The question was which of 8 crystals that contain rhenium had a density of states near the Fermi level of 0.430 states/eV per atom, within 0.010 states/eV per atom. The density of states near the Fermi level was calculated with SCAN in VASP, one candidate at a time. The calculations started from structures that had already been relaxed with r2SCAN. The mean atomic mass of each candidate was already known and is listed in the following table.

```
candidate	mean atomic mass (u)
Na4ReSN2 (P4/mmm)	42.3
Co2ReGe (Heusler)	94.2
ReW3 (Immm)	184.4
Y2Re4SiGeC2 (Amm2)	104.7
Re3C (Cmcm)	142.7
AlRe3 (Cmcm)	146.4
Re3B (Cmcm)	142.4
GaRe3 (Cmcm)	157.1
```

The selection was guided by earlier results for crystals that contain rhenium, in which the density of states near the Fermi level was mostly higher where the mean atomic mass was higher.

The first candidate was AlRe3, whose density of states near the Fermi level came out at 0.668 states/eV per atom. The result exceeded the target, and a candidate with a lower mean atomic mass was chosen, Co2ReGe at 94.2 u. This gave 0.436 states/eV per atom. The crystal examined last was accordingly the one being looked for.